**Matching a wanted band gap within crystals that contain scandium**

Search over 15 crystals that contain scandium for a band gap of 2.184 eV, within 0.200 eV. One G0W0@PBEsol calculation per candidate, run in VASP 6.6.1. The calculations used structures previously relaxed with PBE.

Known mean atomic mass of each candidate:

| candidate | mean atomic mass (u) |
|---|---|
| La2YScO6 (P-3m1) | 50.77 |
| ScTaPd2Pb2 (R3m) | 142.19 |
| ScIn3N4 (P-43m) | 55.68 |
| Sc3InO6 (R3) | 34.57 |
| Ba2ScTaO6 (P4/mmm) | 59.66 |
| ScNbO4 (P-4m2) | 33.64 |
| Y2Sc3AlN6 (C2/m) | 35.31 |
| ScAlGaBP4 (Pm) | 34.55 |
| Sc3AlO6 (R3) | 25.78 |
| ScInN2 (P3m1) | 46.95 |
| YScAl2O6 (P-3m1) | 28.38 |
| ScGaO3 (R32) | 32.54 |
| Sc2AlInN4 (Cm) | 35.97 |
| Sc3InN4 (P-43m) | 38.21 |
| ScInN2 (Cm) | 46.95 |

Among crystals that contain scandium, a higher mean atomic mass has mostly gone with a smaller band gap in earlier results. The search uses this to pick candidates.

The search starts at ScIn3N4, which gives a band gap of 1.564 eV. Too low, so a crystal with a lower mean atomic mass is next: ScInN2 (P3m1) (mean atomic mass 46.95 u). It gives 2.001 eV. The result is close enough to 2.184 eV, and the search ends with this crystal.